Screening crystals of four elements for a target band gap

Among 12 crystals of four elements, one with a band gap of 4.132 eV (tolerance 0.200 eV) is sought. Candidates are calculated one after the other with HSE06 in the unnamed plane-wave code. Previous calculations have established the formation energy of each candidate. These values are collected here.

| candidate | formation energy (eV/atom) |
|---|---|
| ZnCdSi2As4 (I-4) | -0.2377 |
| AlGa3Bi3N (Pmm2) | 0.1231 |
| Cu2HgGeS4 (I-42m) | -0.4122 |
| InCu4Sn2Sb (I4/mmm) | 0.2171 |
| LiTa2AgO6 (R3) | -2.4207 |
| Al4CoNi2Ir (Pmmm) | -0.7472 |
| RbK2Nb3O9 (P3m1) | -2.5636 |
| Al5Ga3Sb4As4 (Cm) | -0.2094 |
| AlGaIn2S4 (I-42m) | -0.7448 |
| In2Ag2SnSb (P-4m2) | 0.0335 |
| BaSr3Sb2O (I4mm) | -1.7248 |
| Al2CuAsTe2 (I-4m2) | -0.5334 |

Since earlier results for crystals of four elements show that a higher formation energy mostly goes with a smaller band gap, the formation energy serves as a guide in this search.

We start with InCu4Sn2Sb, which gives 0.000 eV. This is too low, so a crystal with a lower formation energy is next: RbK2Nb3O9, whose formation energy is -2.5636 eV/atom. It gives 4.016 eV. This crystal is the one sought, and the search ends with two runs in total.